Task: find which of 12 crystals of three elements has a mean nearest-neighbour distance of 2.62 Å within 0.02 Å, calculating the mean nearest-neighbour distance with LDA in CP2K 2026.2 for one candidate at a time.

Known mean atomic mass of each candidate:

| candidate | structure | mean atomic mass (u) |
|---|---|---|
| Ga5In3As8 | Amm2 | 81 |
| MgPbSe2 | P-6m2 | 97 |
| GeSnS2 | Cm | 64 |
| V2AlC | P6_3/mmc | 35 |
| AlGa3P4 | Amm2 | 45 |
| Ti5VN6 | C2/m | 31 |
| KSnP | P6_3mc | 63 |
| Si5GeSn2 | Amm2 | 56 |
| CdZnS2 | P-4m2 | 60 |
| CoNi4Si10 | R-3m | 38 |
| TiInP2 | P4/mmm | 56 |
| GaAlN2 | Pmn2_1 | 31 |

For crystals of three elements, earlier results link a higher mean atomic mass mostly to a larger mean nearest-neighbour distance. The next candidate is picked accordingly.

First: Si5GeSn2, giving 2.40 Å. The result is too low. Ga5In3As8, with the higher mean atomic mass of 81 u, follows and gives 2.47 Å. Below the target, so a higher mean atomic mass is needed: MgPbSe2, at 97 u, gives 2.63 Å. This is the crystal sought. The search took three runs.